**Tuning MnGe (P2_13) to a wanted maximum atomic spin moment by varying the biaxial strain in the (001) plane**

At what biaxial strain in the (001) plane does MnGe (P2_13) reach a maximum atomic spin moment of 2.035 μB, to within 0.010 μB? Calculations with PBEsol in VASP 6.6.1 can settle this. For this one, runs can be done at -1.5, -0.75, 0, +0.75 and +1.5 % and nowhere in between.

A first calculation at 0 % comes out at 1.992 μB. This falls short of the target. To find out which way to move, the next run is at -0.75 %, and it comes out at 1.943 μB. A straight line through the last two runs reaches the target at about +0.66 %. The nearest available setting is +0.75 %, which gives 2.033 μB. The result is within the tolerance around the target, which ends the search after three runs.